To determine at which pressure the volume per atom of Si7GeC6 (Cm) comes to 11.825 Å³ (within 0.030 Å³), we performed a series of r2SCAN calculations with GPAW. Runs can be carried out only at 0, 2, 4 and 8 GPa, with no intermediate settings.

A first calculation at 0 GPa gives a value of 12.140 Å³. So far the value is too high. It is known that pressure lowers the volume per atom, and the search therefore continues with 4 GPa, for which we obtain 11.701 Å³.

The linear estimate based on the last two runs is about 2.9 GPa, and the closest setting that can be used, 2 GPa, gives 11.838 Å³. The result lies close enough to 11.825 Å³ to fall within the tolerance, and no further runs are needed.